To find which of 11 crystals that contain calcium reaches an effective electron mass of 0.298 mₑ to within 0.010 mₑ, candidates were calculated in turn using PBEsol as implemented in VASP 6.6.1. Values of the band gap from earlier calculations are available for all candidates and are given in the table.

| candidate | band gap (eV) |
|---|---|
| SrCa2Zr2Nb2O12 (R-3m) | 2.244 |
| Ca6As2Br3Cl3 (P4mm) | 1.558 |
| CaMg2Sb2 (P-3m1) | 0.680 |
| SrCaHfSnO6 (F-43m) | 3.820 |
| CaZn2P2 (P-3m1) | 0.720 |
| CaZn3S4 (P3m1) | 1.907 |
| CaLiNbPbO6 (F-43m) | 2.055 |
| CaAgPO4 (Cmcm) | 1.891 |
| Ca2MgP2H4O10 (P-1) | 5.527 |
| Ca2SeS (P4/mmm) | 1.996 |
| BaCaZrHfO6 (Pm) | 3.509 |

Earlier results for crystals that contain calcium show that those with a larger band gap mostly have a larger effective electron mass, and this trend guided the choice.

The search begins with SrCaHfSnO6, which gives 0.351 mₑ. Too high a value calls for a smaller band gap, so BaCaZrHfO6, with 3.509 eV, follows and gives 0.636 mₑ. The result for BaCaZrHfO6 moved away from the target, contrary to the rule of thumb, which shows that the band gap is not the only factor. Since the value exceeds the target, the next candidate is CaMg2Sb2, whose band gap is smaller at 0.680 eV. Its result is 0.293 mₑ. This crystal is therefore the one that was sought, and the search ended there.